We search for the biaxial strain in the (0001) plane that brings the strain normal to the plane of MoSeS (R3m) to 0.754 % within 0.090 %, using PET-OMat-S+D3(BJ) in UPET. We can run calculations only at -1.5, -0.75, +0.75 and +1.5 %.

A first calculation at +0.75 % returns −0.435 %.

The current result is too low, and a crystal that is stretched in a plane usually gets thinner across it. The search therefore tries −1.5 % next and obtains 0.804 %.

That result meets the tolerance, and the search ends after two runs.

Exactly 0.754 % falls at approximately −1.409 % when we interpolate between runs.